Among 11 crystals that contain titanium, I searched for a net spin moment per atom of 0.24 μB within 0.02 μB, running LDA in VASP for one candidate at a time. Structures were not relaxed at this level but taken from a PBE relaxation.

Each candidate already has a calculated density of states near the Fermi level from earlier work. These are the values:

| candidate | structure | DOS within 0.2 eV of the Fermi level (states/eV per atom) |
|---|---|---|
| Ti2NbPbO6 | P4/mmm | 0.87 |
| TiCrS3 | R3c | 0.43 |
| TiCo3Ni3W | Pmm2 | 0.66 |
| Sr2TiMoS6 | I4/m | 0.51 |
| SrZrTi2O6 | R32 | 0.60 |
| TiCrC | P3m1 | 1.04 |
| La2TiFeO6 | P4/mmm | 0.36 |
| TiNbO4 | I-4m2 | 0.68 |
| TiCrSe3 | R3c | 0.63 |
| TiVO4 | Cmmm | 0.51 |
| TiHClO | Pmm2 | 0.57 |

The choice is guided by earlier results for crystals that contain titanium, where a higher density of states near the Fermi level mostly came with a smaller net spin moment per atom.

I started with TiCrC. Result: 0.06 μB. Below target, so the next candidate has a lower density of states near the Fermi level: Ti2NbPbO6 at 0.87 states/eV per atom. It gives 0.00 μB. For Ti2NbPbO6 the value moved away from the target. The tendency with density of states near the Fermi level does not hold here. Since the value is too low, a lower density of states near the Fermi level is needed. TiHClO, with 0.57 states/eV per atom, gives 0.24 μB. This crystal meets the target within the tolerance. Total: three runs.